A crystal with a transverse speed of sound of 2.3 km/s, within a tolerance of 0.1 km/s, is sought among 13 crystals of space group P31m that contain arsenic. Calculations are performed one crystal at a time, with PET-OMAD-S in UPET.

The mean atomic mass of each candidate is already known and is listed below.

| candidate | mean atomic mass (u) |
|---|---|
| AlGa2In3As6 | 80.03 |
| Ga6As5N | 67.25 |
| Sr3Zn6Sb3As2P | 80.08 |
| Sr3Zn6Sb5As | 89.26 |
| Al6As5N | 45.88 |
| Sr3Zn6SbAs5 | 76.77 |
| Sr3Zn6Sb3AsP2 | 77.15 |
| Al3Ga3As5N | 56.56 |
| Al6As2PN3 | 32.06 |
| Al6AsN5 | 25.57 |
| In6Sb3As2P | 102.92 |
| In6Sb3AsP2 | 99.26 |
| Al6AsP2N3 | 28.40 |

For crystals of space group P31m that contain arsenic, earlier results indicate that the transverse speed of sound is mostly lower where the mean atomic mass is higher. The candidates are chosen on this basis.

Al6AsN5 was calculated first and yielded 5.0 km/s. Since the value was above the target, In6Sb3AsP2 was tried next, with a higher mean atomic mass of 99.26 u. The result was 2.0 km/s. A straight line through the last two results put the target at a mean atomic mass of about 91.89 u. Of the remaining candidates, Sr3Zn6Sb5As came nearest (89.26 u) and gave 1.7 km/s. The value obtained for Sr3Zn6Sb5As runs counter to the rule of thumb, indicating that the mean atomic mass is not all that matters. The search is therefore continued. Being below the target, the result points to a lower mean atomic mass. For Sr3Zn6SbAs5 (mean atomic mass 76.77 u), the calculation gave 2.3 km/s. With this result inside the tolerance, the search among the crystals was concluded after four runs.